Which of the crystals of space group R3m has the wanted minimum optical phonon frequency

The question is which of 9 crystals of space group R3m has a minimum optical phonon frequency of 19.32 cm⁻¹, within 2.00 cm⁻¹. We calculate the minimum optical phonon frequency one candidate at a time, with PET-OMat-S in UPET 0.3.1.

Before choosing, we list the mean nearest-neighbour distance of each candidate, which earlier calculations have already provided.

```
candidate   mean nearest-neighbour distance (Å)
Si2GeSn                                   2.471
Ni3Ag4Rh                                  2.644
Hg7Te5Se2                                 2.809
Si7Sn3                                    2.462
Mn3Cd2Te5                                 2.769
ZrTa2Nb2N5                                2.213
ZrHf4CN4                                  2.265
Al2Ga2InP5                                2.395
AgAu4PdSn2                                2.862
```

For crystals of space group R3m, earlier results suggest that where the mean nearest-neighbour distance is larger, the minimum optical phonon frequency is mostly lower. That points us toward the next candidate.

1. The first candidate is ZrHf4CN4, and its minimum optical phonon frequency comes out as 77.21 cm⁻¹.
2. Too high. The next candidate, Hg7Te5Se2, has a larger mean nearest-neighbour distance of 2.809 Å and gives 14.12 cm⁻¹.
3. If we draw a straight line through the last two results, the target falls at a mean nearest-neighbour distance of roughly 2.764 Å. The closest candidate left is Mn3Cd2Te5, at 2.769 Å, which yields 20.17 cm⁻¹.

With this crystal the target of 19.32 cm⁻¹ is met, and the search ends after three runs.